The task: find, among 11 crystals that contain indium, a crystal whose Debye temperature is 445 K, within 10 K. Each candidate gets its own PBEsol calculation in the unnamed plane-wave code. Previous calculations supply the mean nearest-neighbour distance for all candidates, which the table shows.

<table>
<tr><th>candidate</th><th>structure</th><th>mean nearest-neighbour distance (Å)</th></tr>
<tr><td>InCu4Au</td><td>F-43m</td><td>2.59</td></tr>
<tr><td>SrMg2InSn</td><td>I4mm</td><td>3.00</td></tr>
<tr><td>MnInNiRh</td><td>Pmmm</td><td>2.65</td></tr>
<tr><td>AgInTe2</td><td>R3m</td><td>2.74</td></tr>
<tr><td>Ga3InO6</td><td>Cm</td><td>1.88</td></tr>
<tr><td>AlIn3BiAs3</td><td>Amm2</td><td>2.62</td></tr>
<tr><td>In3Rh2</td><td>P-3m1</td><td>2.71</td></tr>
<tr><td>GaIn4Sb3As2</td><td>Cm</td><td>2.65</td></tr>
<tr><td>YSc2InN4</td><td>I-4m2</td><td>2.24</td></tr>
<tr><td>MgIn2O4</td><td>spinel</td><td>2.08</td></tr>
<tr><td>ScAlInBP4</td><td>Cm</td><td>2.21</td></tr>
</table>

The choice follows a trend seen in earlier results for crystals that contain indium. Those with a larger mean nearest-neighbour distance mostly have a lower Debye temperature.

We begin the search with SrMg2InSn and obtain 271 K. The value is too low. Next comes AlIn3BiAs3, whose mean nearest-neighbour distance of 2.62 Å is smaller, and it gives 208 K. Contrary to the rule of thumb, AlIn3BiAs3 takes us further from the target. Clearly, the mean nearest-neighbour distance is not all that counts. Since the value lies below the target, we move to a smaller mean nearest-neighbour distance and take MgIn2O4, at 2.08 Å. It yields 452 K. This is the crystal we are looking for, so the search stops here.